Search among crystals that contain lead for a given minimum direct gap

Search among 12 crystals that contain lead for a minimum direct gap of 2.538 eV, within 0.060 eV. Each candidate is calculated separately with LDA, using FLEUR. The geometries come from an earlier relaxation with PBE. Known in advance for every candidate: the mean atomic mass.

| candidate | structure | mean atomic mass (u) |
|---|---|---|
| PbTiO3 | Amm2 | 60.6 |
| ZrTiPb2O6 | R3m | 64.9 |
| TiSnPb2O6 | Fm-3m | 67.7 |
| PbZrO3 | I4/mcm | 69.3 |
| LaTaPb2O6 | C2/m | 83.0 |
| MgPb2Te2Se | P-3m1 | 128.8 |
| Zn3Pb5SeS7 | P3m1 | 96.0 |
| MgZnPbS3 | Imm2 | 65.5 |
| CdPbTeS | R3m | 119.8 |
| CaZr2PbO6 | P4/mmm | 52.6 |
| SrHfTiPbO6 | F-43m | 61.7 |
| TiSnPb2O6 | R3m | 67.7 |

The choice is guided by earlier results for crystals that contain lead: in these, a higher mean atomic mass mostly comes with a smaller minimum direct gap.

The search begins with LaTaPb2O6, which gives 1.928 eV. Too low, so a lower mean atomic mass is chosen: SrHfTiPbO6, at 61.7 u. Result: 2.456 eV. A line through the last two points meets the target at a mean atomic mass of about 58.4 u. PbTiO3, with 60.6 u, lies closest and yields 2.559 eV. This is the crystal that was looked for. The search took three runs.